Calculations with B3LYP in VASP were performed for one candidate at a time, in order to identify among 11 crystals that contain calcium one whose band gap is 3.07 eV, within 0.20 eV. The geometries were taken from an earlier relaxation with r2SCAN. The mean atomic mass of each candidate is already known and is listed below.

<table>
<tr><th>candidate</th><th>structure</th><th>mean atomic mass (u)</th></tr>
<tr><td>SrCaTe2</td><td>R-3m</td><td>95.72</td></tr>
<tr><td>BaCaTi2O6</td><td>P4/mmm</td><td>36.91</td></tr>
<tr><td>CaTiSO2</td><td>P4/mmm</td><td>30.40</td></tr>
<tr><td>Ca2ScNbO6</td><td>P4/mmm</td><td>31.40</td></tr>
<tr><td>Ca4Te3Se</td><td>P-4m2</td><td>77.76</td></tr>
<tr><td>CaHgC2O6</td><td>R-3</td><td>36.07</td></tr>
<tr><td>CaZnC2O6</td><td>R-3</td><td>22.55</td></tr>
<tr><td>Ca2TiSnO6</td><td>P4/mmm</td><td>34.27</td></tr>
<tr><td>CaMgC2O6</td><td>R-3</td><td>18.44</td></tr>
<tr><td>CaTiMoO6</td><td>P312</td><td>31.10</td></tr>
<tr><td>CaCdPF</td><td>P4/nmm</td><td>50.62</td></tr>
</table>

Among crystals that contain calcium, a higher mean atomic mass has been found in earlier results to go mostly with a smaller band gap, and the choice of candidates was guided accordingly.

1. A value of 3.79 eV was obtained for the first candidate, Ca4Te3Se.
2. This result is too high, so a candidate with a higher mean atomic mass was taken next: SrCaTe2, with a mean atomic mass of 95.72 u. It gave 2.88 eV.

This crystal is thus the one that was looked for, and no further candidates were calculated.